# Which of the films with (100) faces reaches a chosen ionisation energy

Among 8 films with (100) faces, we seek an ionisation energy of 6.593 eV, allowing a deviation of 0.090 eV. Calculations with PBE in the unnamed plane-wave code proceed one candidate at a time.

The following table gives, for every candidate, the mean nearest-neighbour distance known from earlier calculations.

| candidate | crystal structure | film | mean nearest-neighbour distance (Å) |
|---|---|---|---|
| LaClO(100) | P4/nmm | 12.4 Å | 2.5772 |
| Al4GaP5(100) | Imm2 | 5.8 Å | 2.3549 |
| SrZrTiPbO6(100) | I-4 | 11.4 Å | 2.0619 |
| LiSiNO(100) | Pca2_1 | 7.9 Å | 1.6958 |
| Sc3Al2N5(100) | C2/m | 10.4 Å | 2.0381 |
| CdSO4(100) | Pmn2_1 | 16.4 Å | 1.6215 |
| BeCdSn2P4(100) | I-4 | 14.2 Å | 2.3278 |
| HfO2(100) | Pca2_1 | 7.9 Å | 2.0071 |

The choice of the next candidate follows a trend seen in earlier results for films with (100) faces: a larger mean nearest-neighbour distance mostly comes with a lower ionisation energy.

We take SrZrTiPbO6(100) first and obtain an ionisation energy of 5.852 eV. Since the result falls short of the target, the next candidate has a smaller mean nearest-neighbour distance. We take LiSiNO(100) (1.6958 Å) and find 5.985 eV. This result is too low, so we turn to a crystal with a smaller mean nearest-neighbour distance: CdSO4(100), whose mean nearest-neighbour distance is 1.6215 Å. It gives 7.594 eV. This search does not reach its target of 6.593 eV. After three runs, the results and the guiding rule confine the mean nearest-neighbour distance of the wanted crystal to values between 1.6215 Å and 1.6958 Å, a range that no untried candidate occupies. The value nearest to it is 5.985 eV, obtained for LiSiNO(100).